We looked for the biaxial strain in the (0001) plane at which the in-plane stress of GaIn3S6 (R3) comes to 2.498 GPa, allowing a tolerance of 0.500 GPa. Each run used r2SCAN in VASP 6.6.1. Bear in mind that we can only look at -3, -1.5, +1.5 and +3 %, since those are the settings for which runs can be done here.

At +3 %, the starting point, the result is 4.722 GPa. The value so far is too high. Since more stretching needs more tensile stress, the next setting to try is -1.5 %, which gives -2.557 GPa. A straight line through the last two runs reaches the target at about +1.6 %. The nearest available setting is +1.5 %, which gives 2.527 GPa. This is within the tolerance of the target, so the search stops here after three runs.